**Which of the crystals that contain copper meets a target volume per atom?**

The aim is to identify, from 16 crystals that contain copper, a crystal whose volume per atom equals 11.5 Å³ with a tolerance of 0.5 Å³. Candidates are calculated one after another with MACE-MPA-0+D3(BJ) in MACE 0.3.16.

The table below lists the previously known mean atomic mass of each candidate.

```
candidate	mean atomic mass (u)
Cu2HgSnSe4 (I-42m)	95.28
SrCu2O2 (I4_1/amd)	49.34
LiHf2CuSe5 (Cmcm)	91.37
CdCu2SnO4 (C2/m)	52.78
NbCu3Te3Se (R3m)	93.16
LiCu7O4 (P2/m)	42.98
CdCu2GeS4 (Pmn2_1)	55.05
CsCuO (Cmcm)	70.82
YCuSeO (P4/nmm)	61.86
CuSbS2 (Pnma)	62.36
Cu2HgSiSe4 (I-4)	83.96
CuSiBiS (R3m)	83.17
ScInCu2O4 (P-3m1)	43.86
CuSiO3 (Ibam)	27.93
Y2Cu2SeSO2 (Imma)	55.99
CuScO2 (R-3m)	35.12
```

Among crystals that contain copper, previous calculations show that a higher mean atomic mass generally accompanies a larger volume per atom. The selection is informed by this correlation.

We begin with CuScO2, for which the volume per atom is 12.8 Å³. The result is above the target, so CuSiO3, with a lower mean atomic mass of 27.93 u, is calculated next and gives 11.5 Å³. Agreement with 11.5 Å³ is achieved within the tolerance, identifying this crystal as the one sought.